**Al6As5P (Pm): finding the share of As replaced by Sb that gives a chosen formation energy**

We seek the share of As replaced by Sb at which the formation energy of Al6As5P (Pm) comes to -0.4261 eV/atom, within 0.0200 eV/atom. Each run is a calculation with r2SCAN in GPAW. The settings open to calculation are 0, 40, 60, 80 and 100 %.

Starting at 100 %, we obtain -0.3197 eV/atom.

The opening run sat at one end of the range of settings. Its value is too high. This leaves only the settings on one side. The search continues with 60 %, which yields -0.4253 eV/atom.

The result of -0.4253 eV/atom at 60 % meets the target. In total, two runs were needed.